### Strain along [110] under uniaxial stress and the transverse strain of PrMg (CsCl type)

The task for PrMg (CsCl type) is to find the strain along [110] under uniaxial stress that brings its transverse strain to −1.8 %, within 0.2 %, using PBE calculations in VASP. Of all possible settings, only -2, -1, +1 and +2 % can be used in a run.

Run 1, at +1 %, comes out at −0.9 %. Because a crystal that is stretched in one direction usually shrinks across it, a value that is too high means stepping toward +2 %. Result: −1.7 %. This meets the tolerance. Search finished.